For LiCuO (I4/mmm), we search for the share of Li replaced by Na that brings the formation energy to -1.30 eV/atom, within 0.01 eV/atom. Each run uses r2SCAN in the unnamed plane-wave code. Only the settings 0, 25, 50, 75 and 100 % are available for a run, and the search stays within them.

The search begins at 50 %, which gives -1.16 eV/atom. The value is too high, but one run cannot tell us the direction. So we try 0 % and obtain -1.30 eV/atom. This lies within the tolerance, so the search stops after two runs.